Which of 11 antimony-doped crystals has a substitution energy of 0.632 eV, within 0.080 eV? We calculate the substitution energy candidate by candidate with PET-OMAD-S in UPET.

For each candidate, the distance to the site's neighbours is known from earlier calculations. The table lists these values.

```
candidate,crystal structure,defect,mean distance to neighbours (Å)
Sn4As3P,Pm-3m,"Sb-doped, cell of 32 atoms",2.85
Al4AsP3,R3m,"Sb-doped, cell of 32 atoms",2.57
SiGe2,I-4m2,"Sb-doped, cell of 30 atoms",2.63
CdS,zinc blende,"Sb-doped, cell of 32 atoms",2.67
IrSn2,fluorite,"Sb-doped, cell of 24 atoms",2.72
HfCdAu2Sn2,R3m,"Sb-doped, cell of 24 atoms",3.10
Si,I4_1/amd,"Sb-doped, cell of 48 atoms",2.74
KBi2,cubic Laves,"Sb-doped, cell of 24 atoms",3.30
VRuCN,P3m1,"Sb-doped, cell of 32 atoms",2.18
V3Si,Pm-3n,"Sb-doped, cell of 32 atoms",2.69
Co4SiGe3,R3,"Sb-doped, cell of 32 atoms",2.69
```

Among antimony-doped crystals, a larger distance to the site's neighbours has mostly gone together with a lower substitution energy in earlier results, and the search makes use of this. Candidate one is Sb-doped CdS, which yields 2.139 eV. This is too high, so we take a crystal with a larger distance to the site's neighbours next: Sb-doped Sn4As3P, whose distance to the site's neighbours is 2.85 Å. It gives 0.289 eV. A straight line through the last two results puts the target at a distance to the site's neighbours of about 2.82 Å. Among the remaining candidates Sb-doped Si comes nearest (2.74 Å), and it gives 0.792 eV. We end the search after three runs with no crystal found. Applied to the values obtained, the rule that guides the search requires a distance to the site's neighbours between 2.74 Å and 2.85 Å. All untried candidates lie outside this window. The closest value is Sb-doped Si's, 0.792 eV.